The share of Al replaced by Sn at which the lattice parameter a of Nb2AlC (P6_3/mmc) reaches 3.129 Å, within 0.002 Å, is sought here by calculations with HSE06 in the unnamed code. The settings considered here are restricted to 0, 5.56, 12.5 and 25 %.

At 12.5 %, a value of 3.108 Å is obtained.

As the value lies below the target and one run alone does not indicate the trend, 0 % is tried next, giving 3.093 Å.

A straight line through the last two runs reaches the target at about 30.0 %. The nearest available setting, 25 %, gives 3.130 Å.

With this value, the target of 3.129 Å is met within the tolerance, so the search was ended after three runs.